For 12 crystals of two elements, the task is to find one whose band gap equals 4.4 eV within 0.3 eV, by calculating the band gap of single candidates in VASP 6.6.1 with r2SCAN+D4. The crystal structures used here had previously been relaxed with PBEsol. The candidates and their previously known mean atomic masses are as follows.

```
candidate  structure  mean atomic mass (u)
SiO2        I4_1/amd                 20.03
SiO2          P3_121                 20.03
BaO        NiAs type                 76.66
CdO         wurtzite                 64.20
KBa3           Fm-3m                112.77
In2Se3          R-3c                 93.31
Lu2S3           R-3c                 89.22
InSb       rock salt                118.29
RbC8          P6/mmm                 20.17
Cu3Te2          P4mm                 89.17
MgS           P6_3mc                 28.18
LaCl3         P6_3/m                 61.31
```

Earlier results for crystals of two elements show that those with a higher mean atomic mass mostly have a smaller band gap. This is used to guide the choice of candidates.

The search begins with KBa3, giving 0.0 eV.

As the last result is too low, LaCl3, with a lower mean atomic mass (61.31 u), was calculated next and gave 4.6 eV.

This crystal reproduces 4.4 eV within the tolerance and is therefore the one that was looked for.